Finding the pressure that gives SrO (rock salt) a chosen mean nearest-neighbour distance

The aim is to find the pressure at which SrO (rock salt) has a mean nearest-neighbour distance of 2.499 Å, within 0.007 Å. The runs use PBEsol in VASP. Calculations are available only at 0, 3, 6 and 12 GPa.

The first run is made at 0 GPa. The result is 2.567 Å.
The result so far was too high. Since pressure usually brings the atoms closer together, the next run used 3 GPa. It gave 2.542 Å.
By a linear estimate, the target lies at about 8.2 GPa. The run is made at 6 GPa, the nearest possible setting. It yields 2.519 Å.
The last run came closer without reaching the target. The search continues to 12 GPa. This yields 2.482 Å.
The search ended without a suitable setting. The settings 6 GPa and 12 GPa are neighbours, and the target lies between their results. Neither result is within the tolerance. The closest is 12 GPa, with 2.482 Å. Linear interpolation places the target of 2.499 Å at about 9.2 GPa.